Here is how I found the biaxial strain in the (001) plane at which Hf2SiSnO8 (I-4m2) has a volume per atom of 11.41 Å³, to within 0.05 Å³. All runs were done with PET-OMAD-S in UPET 0.3.1. Runs are possible only at -3, -1.5, 0, +1.5 and +3 %, so that is the set of settings to choose from.

My starting point was 0 %, and the result there was 11.84 Å³. The value so far was too high, and since stretching a crystal usually gives it more volume, the next setting had to lie on the side that corrects this. I chose -1.5 %, which gave 11.61 Å³.

A straight line through the last two runs reaches the target at about -2.8 %, and the nearest setting available is -3 %, which gave 11.38 Å³. Since this lies within the tolerance, the search was complete after three runs.

All of the runs described so far are listed below, from first to last.

```
strain (%)  volume per atom (Å³)
0                          11.84
-1.5                       11.61
-3                         11.38
```